The task was to find which of 11 crystals of space group P4/mmm that contain oxygen has a band gap of 4.03 eV, within 0.10 eV. The band gap was calculated for one candidate at a time with r2SCAN in the unnamed code. The mean atomic mass was known for each candidate in advance:

```
candidate  mean atomic mass (u)
Ba2SeO                     92.4
Ta4O                      148.0
Sr2TeO                     79.7
Ba2ScCuO4                  55.9
BaNbO2N                    55.2
YbBiSb2O4                  86.2
BaScO2F                    46.7
Ba2SO                      80.7
LuBi2ClO4                  86.5
Mg2SO                      24.2
Ca2SeO                     43.8
```

Among crystals of space group P4/mmm that contain oxygen, earlier data showed mean atomic mass and band gap mostly moving in opposite directions: a higher mean atomic mass usually meant a smaller band gap. Candidates were picked accordingly. The initial candidate, Ba2ScCuO4, yielded a band gap of 2.37 eV. Too low. The next candidate, Mg2SO, had a lower mean atomic mass (24.2 u) and gave 3.98 eV. This crystal fulfilled the target, 4.03 eV, and the search ended after two runs.